The aim is to find which of 10 crystals that contain potassium has a formation energy of −2.892 eV/atom, within 0.080 eV/atom. The formation energy is calculated for one candidate at a time with r2SCAN in VASP.

The mean atomic mass is already known for every candidate and is listed below.

<table>
<tr><th>candidate</th><th>structure</th><th>mean atomic mass (u)</th></tr>
<tr><td>KTaO2</td><td>P6_3/mmc</td><td>63.01</td></tr>
<tr><td>K2LaScNb4O12</td><td>I4/mmm</td><td>41.28</td></tr>
<tr><td>KNaBeF4</td><td>P6_3</td><td>21.01</td></tr>
<tr><td>KNbS3</td><td>R3m</td><td>45.64</td></tr>
<tr><td>K5Br2Cl3</td><td>C2/m</td><td>46.16</td></tr>
<tr><td>KLaTi2O6</td><td>Fm-3m</td><td>36.97</td></tr>
<tr><td>KTcSe4</td><td>I4_1/a</td><td>75.33</td></tr>
<tr><td>KLiTa2O6</td><td>R3</td><td>50.39</td></tr>
<tr><td>CsKBr2</td><td>P-3m1</td><td>82.95</td></tr>
<tr><td>K6Br4O</td><td>R-3c</td><td>51.84</td></tr>
</table>

For crystals that contain potassium, earlier results link a higher mean atomic mass with a higher formation energy in most cases. Candidates are picked on that basis.

For the first candidate, KNbS3, the formation energy comes out as −1.182 eV/atom.

The result is too high, so the next candidate has a lower mean atomic mass: KNaBeF4, at 21.01 u. It gives −3.255 eV/atom.

The value falls short of the target, so the search moves to a higher mean atomic mass. KLaTi2O6, at 36.97 u, gives −3.348 eV/atom.

The value for KLaTi2O6 went the wrong way, which shows that mean atomic mass does not fully determine the result. The search continues. Since the value is below the target, a crystal with a higher mean atomic mass is chosen next. This is K2LaScNb4O12 (41.28 u), which gives −2.895 eV/atom.

This crystal is the one that was looked for, and the search ends here.